Here is how I searched the 12 crystals that contain zirconium for one with a band gap of 5.61 eV, to within 0.20 eV. Each band gap was calculated separately with HSE06 in the unnamed code. For each candidate, the volume per atom is known from earlier calculations. Here they are:

| candidate | volume per atom (Å³) |
|---|---|
| ZrO2 (rutile) | 12.8 |
| ZrTi2C (Cmmm) | 15.8 |
| Zr4Ti3SnO16 (Pmm2) | 11.8 |
| ThZrTiO6 (Cm) | 13.7 |
| Zr4TiSn3O16 (Pmm2) | 12.2 |
| ZrO2 (P4_2/nmc) | 11.2 |
| ZrTiO4 (Pmma) | 11.6 |
| ZrSnO4 (Pmma) | 12.4 |
| ZrTi2N (Cmmm) | 15.0 |
| Li2ZrF6 (P-31m) | 11.2 |
| BaZrO3 (cubic perovskite) | 14.7 |
| Zr3SnO8 (I-42m) | 11.3 |

Earlier results for crystals that contain zirconium show that those with a larger volume per atom mostly have a smaller band gap, and I used this to guide the choice.

The first candidate was Zr4Ti3SnO16, with a band gap of 3.48 eV. Being too low, the result pointed to a crystal with a smaller volume per atom. That was ZrO2 (P4_2/nmc), at 11.2 Å³, with a result of 5.74 eV. That matches 5.61 eV, so this crystal is the one the search was after.